Screening single layers for a wanted in-plane Young's modulus

Out of 14 single layers, we want the one with an in-plane Young's modulus of 37.8 N/m within 5.0 N/m. The in-plane Young's modulus comes from PET-MAD-S 1.6 calculations in UPET 0.3.1, done candidate by candidate. Before starting, it helps to have the mean nearest-neighbour distance of each candidate at hand. These values come from earlier calculations:

| candidate | mean nearest-neighbour distance (Å) |
|---|---|
| CuBr | 2.480 |
| BAs | 1.941 |
| MoTe2 | 2.729 |
| BaBi2Te4 | 3.203 |
| MoSe2 | 2.532 |
| Bi2Te3 | 3.105 |
| Sc2Te3 | 2.886 |
| SiC | 1.786 |
| MoS2 | 2.409 |
| CaSnI2F2 | 2.707 |
| PbSe | 2.780 |
| MoO2 | 2.027 |
| WSeS | 2.455 |
| PtS2 | 2.395 |

For single layers, earlier results show an in-plane Young's modulus that is mostly lower where the mean nearest-neighbour distance is larger. We let this guide which candidate to try.

We start with CaSnI2F2, which gives 53.9 N/m. Too high. The next candidate is PbSe, with a larger mean nearest-neighbour distance of 2.780 Å, and it gives 41.2 N/m. That meets the target of 37.8 N/m within the tolerance, and the search stops here.